I now ask what pressure brings the Poisson's ratio of BaO (rock salt) to 0.2989, allowing a tolerance of 0.0020. To find out, I carried out a series of PBEsol calculations in Quantum ESPRESSO. The available data are limited to the settings 0, 1.5, 3 and 6 GPa.

A first calculation at 0 GPa yields 0.2885. I began at one end of the range of settings, and the result there was too low. All remaining candidates lie on the opposite side, so the second run uses 1.5 GPa. It gives 0.2977. This lies within the tolerance of the target, so I end the search here, after two runs.